Goal: an elastic constant C12 of 157.8 GPa, within 4.0 GPa. Candidates: 8 crystals of space group I-42d. Method: PET-OMAD-S+D3(BJ) in UPET 0.3.1, one candidate per run. Earlier calculations give the mean nearest-neighbour distance of each candidate:

| candidate | mean nearest-neighbour distance (Å) |
|---|---|
| InCuTe2 | 2.591 |
| Hf2SiN4 | 1.830 |
| ZnGeSb2 | 2.588 |
| MgSnN2 | 2.067 |
| Be2SeS | 2.111 |
| Zr2SiN4 | 1.833 |
| GaAlSb2 | 2.621 |
| MgGeN2 | 1.913 |

Among crystals of space group I-42d, earlier results link mean nearest-neighbour distance and elastic constant C12: those with a larger mean nearest-neighbour distance mostly have a lower elastic constant C12. This helps us pick.

We start with Zr2SiN4. The result is 143.0 GPa. Below the target. Next candidate: Hf2SiN4, with a smaller mean nearest-neighbour distance of 1.830 Å. Result: 155.1 GPa. Hf2SiN4 gives 155.1 GPa. This is within the tolerance, so the search ends here after two runs.